Using WC in SIESTA, we calculate the effective electron mass of 9 crystals of four elements in sequence until one reaches 0.30 mₑ within 0.02 mₑ. Before the calculations, each crystal structure was relaxed with PBE. Previous calculations provide the following values of band gap for the candidates:

```
candidate           band gap (eV)
Al2GaSbN2 (P2_1)             0.68
Ba2SrZr3O9 (P-3m1)           3.03
Mg2ZnCdO4 (P4mm)             0.45
LaScAl2O6 (R32)              3.73
LuYSi2O7 (C2/m)              4.69
Ba2SrHf3O9 (P-3m1)           3.46
Cr3AlCd2S8 (R-3m)            0.74
Ca2TiSnO6 (Pmm2)             2.35
Si2GeSnO8 (Amm2)             1.56
```

The choice of the next candidate follows a trend seen in earlier results for crystals of four elements: a larger band gap mostly accompanies a larger effective electron mass.

1. First, Mg2ZnCdO4 is calculated, yielding 0.23 mₑ.
2. The result falls short of the target. We turn to Al2GaSbN2, whose band gap is larger at 0.68 eV, and obtain 0.26 mₑ.
3. This is too low, so a crystal with a larger band gap follows: Cr3AlCd2S8, with 0.74 eV. It gives 0.30 mₑ.

This crystal meets the target of 0.30 mₑ within the tolerance, so the search stops here.